You wanted to know what strain along [0001] under uniaxial stress brings the density of Mg2SiSnO6 (R3) to 4.592 g/cm³, give or take 0.010 g/cm³. I ran rigid-ion Morse calculations in LAMMPS to find out. Bear in mind that the only settings available for runs are -3, -1.5, 0, +1.5 and +3 %.

Starting at 0 %, I obtained 4.690 g/cm³. So far the value had come out too high. As stretching a crystal usually lowers its density, the sensible next step was +3 %, and that run gave 4.592 g/cm³. That falls within the tolerance, so no further runs were needed.